A density of 6.52 g/cm³, with a tolerance of 0.10 g/cm³, is to be found among 10 crystals of space group I4/m that contain oxygen. Each candidate is calculated separately with PBEsol in Quantum ESPRESSO 7.5. The following table lists the mean atomic mass of the candidates, which is known beforehand.

```
candidate  mean atomic mass (u)
Ca2LiRuO6                  28.4
ZrO2                       41.1
Cd4HgO5                    73.0
Sr2LiRuO6                  37.9
Ca2TaGaO6                  42.7
Sr2TiSnO6                  43.8
SrTiO3                     36.7
La2AlGaO6                  47.1
Sr2HfSnO6                  56.8
Sr2ZrSnO6                  48.1
```

Previous results on crystals of space group I4/m that contain oxygen were used as a guide. For these, a higher mean atomic mass has mostly been accompanied by a higher density. The first candidate is Cd4HgO5, for which a density of 9.15 g/cm³ is obtained. This is too high, so a crystal with a lower mean atomic mass is taken next: Sr2ZrSnO6, with a mean atomic mass of 48.1 u. It gives 5.93 g/cm³. A straight line through the last two results puts the target at a mean atomic mass of about 52.7 u. Of the remaining candidates, Sr2HfSnO6 comes nearest (56.8 u), and it gives 7.06 g/cm³. No crystal meeting the criterion was identified in three runs. The required mean atomic mass is estimated to lie between 48.1 u and 56.8 u, judging from the results obtained and the rule followed in the search. None of the candidates not yet computed has a value in that range. The best result was recorded for Sr2HfSnO6: 7.06 g/cm³.